## Which of the crystals that contain manganese has the longitudinal speed of sound we want

Here's the question. We have 13 crystals that contain manganese. Which one has a longitudinal speed of sound of 5.61 km/s, within 0.10 km/s? We calculate the longitudinal speed of sound with PET-OMat-S in UPET, one candidate at a time.

For each candidate we already know the mean atomic mass. Here it is:

```
candidate           mean atomic mass (u)
Mn4Pt5 (I4/mmm)                    132.8
MnCo2Pt (Pmm2)                      92.0
Mn2Al3Co (P4/mmm)                   41.6
Nb5MnGe2 (P-4m2)                    83.1
BaCaMn2O6 (Fm-3m)                   38.3
MnFeCo6 (P4/mmm)                    58.0
Li6MnCl8 (Fm-3m)                    25.3
La4Mn3FeSi4 (Pmm2)                  74.1
Sc3MnS4 (Pm-3m)                     39.8
MnCoSb4 (P2/m)                     100.2
Mn2PdRh (P4/mmm)                    79.8
MnRuP2 (P2_1/m)                     54.5
TaMnAlCo (F-43m)                    80.5
```

We look at earlier results for crystals that contain manganese. Those with a higher mean atomic mass mostly show a lower longitudinal speed of sound. So we choose with that in mind. We start with BaCaMn2O6. Its longitudinal speed of sound comes out at 6.53 km/s. The value is too high, so we move to a higher mean atomic mass. We take MnRuP2 (54.5 u) and get 6.82 km/s. With MnRuP2 we drifted away from the target. So there's more to it than the mean atomic mass. Let's continue. To lower the result, the next crystal has a higher mean atomic mass: Nb5MnGe2, 83.1 u, giving 5.55 km/s. Good. This is the crystal we wanted.